### Which strain along [100] under uniaxial stress brings WMo3Te8 (Pmm2) to the desired volume per atom

The task was to determine the strain along [100] under uniaxial stress that brings the volume per atom of WMo3Te8 (Pmm2) to 25.46 Å³ within 0.01 Å³. I used rev-vdW-DF2 in VASP for this. As it stands, we can compute results at -1, -0.5, 0, +0.5 and +1 % and at no other settings.

The starting point was -0.5 %, where the result was 25.31 Å³. It is known that stretching a crystal usually gives it more volume. As the value was too low, the next run used +0.5 %, and the result was 25.46 Å³. With this result the target is met within the tolerance, after two runs.